## Density of states near the Fermi level screening across crystals that contain arsenic

This section searches 11 crystals that contain arsenic for one with a density of states near the Fermi level of 0.13 states/eV per atom to within 0.02 states/eV per atom, calculating the density of states near the Fermi level of each candidate in turn with r2SCAN in VASP. All structures had been relaxed with PBE+D3(BJ) before these calculations.

For all candidates the mean atomic mass is available in advance, as listed below.

\begin{tabular}{lrr}
\hline
candidate & structure & mean atomic mass (u) \\
\hline
AlB4As5 & Fmm2 & 44 \\
Ga2B3AsN4 & R3m & 30 \\
CrWAs2Cl2 & P-6m2 & 76 \\
TaSbAs2Cl2 & P3m1 & 87 \\
TaSbAs2Cl2 & P-6m2 & 87 \\
WAsI & P-6m2 & 129 \\
LuAsTe2Se2 & P-6m2 & 111 \\
WAs2 & I4/mmm & 111 \\
VAsCl & P3m1 & 54 \\
AsTe3H & R-3 & 92 \\
Sb4As3I3 & Cm & 109 \\
\hline
\end{tabular}

For crystals that contain arsenic, earlier results indicate that the density of states near the Fermi level is mostly higher when the mean atomic mass is higher. This is used to select candidates. Run 1: AsTe3H, density of states near the Fermi level 0.46 states/eV per atom. Above target, so the next choice is AlB4As5, with a lower mean atomic mass of 44 u. It yields 0.22 states/eV per atom. The value is above the target. The next candidate, Ga2B3AsN4, has a lower mean atomic mass (30 u) and gives 0.13 states/eV per atom. This is within the tolerance of the target, so this crystal is the one sought.